### Pressure as a control on the lattice parameter a of BAs (zinc blende)

The task is to find the pressure at which the lattice parameter a of BAs (zinc blende) reaches 4.7471 Å, within 0.0050 Å, using PBEsol calculations in GPAW 26.7.0. Runs are possible at 0, 2.5, 5, 7.5 and 10 GPa only, so the answer has to be one of these settings.

With the setting at 0 GPa, the first result is 4.7745 Å. The value so far is too high. Since pressure usually shortens the lattice parameters, the next setting is 2.5 GPa, which gives 4.7474 Å. Here the target of 4.7471 Å is met within the tolerance, after two runs in total.